Below, 10 crystals of the NiAs type that contain sulfur are examined one at a time until one has a density of states near the Fermi level within 0.02 states/eV per atom of 0.80 states/eV per atom. Each density of states near the Fermi level is calculated with PBEsol in GPAW 26.7.0. Earlier calculations give the mean nearest-neighbour distance for every candidate, as shown in the following table.

| candidate | mean nearest-neighbour distance (Å) |
|---|---|
| PtS | 2.54 |
| SnS | 2.88 |
| VS | 2.36 |
| InS | 2.80 |
| ScS | 2.59 |
| CoS | 2.29 |
| YS | 2.76 |
| FeS | 2.28 |
| LuS | 2.69 |
| MoS | 2.48 |

The choice is guided by what earlier results show for crystals of the NiAs type that contain sulfur: where the mean nearest-neighbour distance is larger, the density of states near the Fermi level is mostly lower.

1. The first candidate is ScS, whose density of states near the Fermi level comes out at 0.59 states/eV per atom.
2. Since the value falls short of the target, VS was taken next because of its smaller mean nearest-neighbour distance of 2.36 Å. The result is 0.74 states/eV per atom.
3. The value lies below the target. The next candidate, CoS, has a smaller mean nearest-neighbour distance of 2.29 Å and yields 0.79 states/eV per atom.

This crystal is the one the search was for. It took three runs to find it.